Which of 12 crystals with the wurtzite structure has an elastic constant C33 of 97 GPa? A deviation of up to 10 GPa is accepted. The elastic constant C33 is computed with PET-OMat-S+D3(BJ) in UPET, for one crystal after another.

Earlier calculations give the volume per atom for every candidate. They are listed below.

```
candidate  volume per atom (Å³)
InN                      15.750
InP                      25.561
CdTe                     34.714
BN                        5.872
AlN                      10.403
GaN                      11.515
ZnO                      12.133
HgTe                     35.179
InSb                     35.130
InAs                     28.606
ZnTe                     28.218
MgO                      11.866
```

Earlier results for crystals with the wurtzite structure show that those with a larger volume per atom mostly have a lower elastic constant C33. This guides the choice of candidates. HgTe is calculated first. It gives 71 GPa. Since the value is too low, the next crystal needs a smaller volume per atom. CdTe has a volume per atom of 34.714 Å³. Its calculated value is 68 GPa. For CdTe, the value went the wrong way. The volume per atom alone does not determine the result. The search goes on. Since the value is too low, the next crystal needs a smaller volume per atom. InAs has a volume per atom of 28.606 Å³. Its calculated value is 106 GPa. This is the crystal the search was looking for. It was found after three runs.